The aim is to find the biaxial strain in the (0001) plane at which HfVN2 (P-6m2) has a Fermi velocity of 3.404 ×10⁵ m/s within 0.020 ×10⁵ m/s, using PW91 calculations in FLEUR. The structures had been relaxed with PBEsol before these calculations. Runs are available only at -1.2, 0, +1.2 and +2.4 %.

The search starts at 0 %, where the value is 3.274 ×10⁵ m/s. Too low, but one run gives no direction. A second run at +1.2 % yields 3.152 ×10⁵ m/s. A straight line through the last two runs reaches the target at about -1.3 %. The nearest available setting, -1.2 %, gives 3.393 ×10⁵ m/s. The value falls inside the tolerance, and the search ends here.